Search over strain along [0001] under uniaxial stress for the wanted Fermi velocity of FeTe (NiAs type)

This part of the work searches over strain along [0001] under uniaxial stress for FeTe (NiAs type) until its Fermi velocity matches 3.435 ×10⁵ m/s to within 0.006 ×10⁵ m/s, using PBEsol calculations in GPAW. We can carry out the calculations at -1, -0.5, 0, +0.5 and +1 %, and at no other settings.

Starting from +0.5 %, we get 3.464 ×10⁵ m/s. That is too high, and one run doesn't tell us which way to go, so we tried +1 % next. It gives 3.432 ×10⁵ m/s. This meets the target of 3.435 ×10⁵ m/s within the tolerance, and the search is finished. For exactly 3.435 ×10⁵ m/s, interpolation between the runs gives a setting of about +0.953 %.